Density across crystals of space group I422

The aim is a density of 7.526 g/cm³, within 0.400 g/cm³, among 14 crystals of space group I422. Each candidate gets its own PET-OMAD-S calculation in UPET 0.3.1.

Candidates and their known mean atomic mass:

```json
[
  {"candidate": "Al4CuRh", "mean atomic mass (u)": 46},
  {"candidate": "Na4MgCu", "mean atomic mass (u)": 30},
  {"candidate": "GaIn3Se4", "mean atomic mass (u)": 91},
  {"candidate": "Na4MgAg", "mean atomic mass (u)": 37},
  {"candidate": "Na4MgAu", "mean atomic mass (u)": 52},
  {"candidate": "NaAgB2Se4", "mean atomic mass (u)": 59},
  {"candidate": "AuRhPb4", "mean atomic mass (u)": 188},
  {"candidate": "AuPdPb4", "mean atomic mass (u)": 189},
  {"candidate": "GaIn3P4", "mean atomic mass (u)": 67},
  {"candidate": "Zr10CrSb5", "mean atomic mass (u)": 98},
  {"candidate": "LiRhPb4", "mean atomic mass (u)": 156},
  {"candidate": "Al4CuAu", "mean atomic mass (u)": 61},
  {"candidate": "KNaAl2Te4", "mean atomic mass (u)": 78},
  {"candidate": "CsKH2F4", "mean atomic mass (u)": 31}
]
```

Earlier results for crystals of space group I422 show that those with a higher mean atomic mass mostly have a higher density. This guides the choice among the candidates.

1. Starting with KNaAl2Te4, the result is 4.395 g/cm³.
2. The result lies below the target, so the search moves to a higher mean atomic mass. Zr10CrSb5, at 98 u, gives 7.772 g/cm³.

This is the crystal we were looking for, so the search stops here.